The question: which of 11 crystals of space group P2_1/c has a volume per atom of 10.59 Å³, within 1.00 Å³? We calculate the volume per atom with PET-OMat-S in UPET, one candidate at a time.

For each candidate we already know the mean atomic mass, shown in the table below.

| candidate | mean atomic mass (u) |
|---|---|
| BaSnS2 | 80.04 |
| ZrSnO4 | 45.66 |
| AuTeI | 150.49 |
| Cu2BiS3 | 72.04 |
| Al9Ru2 | 40.45 |
| SbNO | 50.59 |
| NaSb | 72.38 |
| Rb2SrPbBr6 | 94.52 |
| MgSiO3 | 20.08 |
| IrMoO4 | 58.69 |
| ZnGeN2 | 41.51 |

Earlier results for crystals of space group P2_1/c show that those with a higher mean atomic mass mostly have a larger volume per atom. We use this to guide the choice.

Starting with NaSb, we get 30.61 Å³. Above the target, so we choose MgSiO3, whose mean atomic mass of 20.08 u is lower, and obtain 10.81 Å³. That matches 10.59 Å³ within the tolerance, so this crystal is our answer.